## Picking out one of the crystals that contain sulfur by its effective hole mass

Using VASP 6.6.1 with PBEsol, I went through 13 crystals that contain sulfur one at a time to find one with an effective hole mass of 0.572 mₑ, within 0.070 mₑ.

Earlier calculations give the band gap of every candidate, listed below.

| candidate | band gap (eV) |
|---|---|
| Hg2PbSeS2 (I-4m2) | 0.5 |
| Rb2LiVS4 (Fddd) | 1.5 |
| PbS2O5 (P2_1/c) | 3.6 |
| Zn2CdSe2S (I-4m2) | 1.0 |
| Li3TaS4 (P-43m) | 3.2 |
| Cd4TeSeS2 (P1) | 0.5 |
| LiY3Te2S3 (P-62m) | 1.5 |
| Zn3Be2TeS4 (R3m) | 1.4 |
| GaCuSeS (P-4) | 0.5 |
| Zn3Cd2SeS4 (Cm) | 1.3 |
| ScCuSeS (Pmm2) | 1.1 |
| AuCSN (R3m) | 1.0 |
| Mg4Ga2Ag2Se7S (Pm) | 1.5 |

For crystals that contain sulfur, previous results show the effective hole mass is mostly larger where the band gap is larger. We use this to pick the next candidate.

1. The first run is for Li3TaS4: 1.970 mₑ.
2. The result is above the target, so the next candidate should have a smaller band gap. Zn2CdSe2S has 1.0 eV and comes out at 0.230 mₑ.
3. A linear estimate from the two most recent results suggests a band gap of approximately 1.4 eV. The nearest remaining candidate is Zn3Be2TeS4, with 1.4 eV, which yields 0.358 mₑ.
4. The result is below the target, so the next candidate should have a larger band gap. LiY3Te2S3 has 1.5 eV and comes out at 0.601 mₑ.

That matches the target of 0.572 mₑ, and the search is done after four runs.